### Finding the number of layers that gives CdH2O2 (P-3m1) a chosen band gap

Using optB88-vdW in CP2K, we look for the number of layers that gives CdH2O2 (P-3m1) a band gap of 2.1 eV, within 0.1 eV. We are restricted to the settings 1, 2, 3 and 4 layers, since these are the only ones for which calculations can be run.

We begin at 1 layer and obtain 2.5 eV. The first run used a setting at one end of the available range, and its value came out too high. Only the settings on one side of it therefore remain, and the next is 3 layers, which gives 1.9 eV.

Since the target falls between the results at 1 layer and 3 layers, we choose 2 layers, which lies between them, and obtain 2.1 eV. That is within the tolerance, and the search stops here.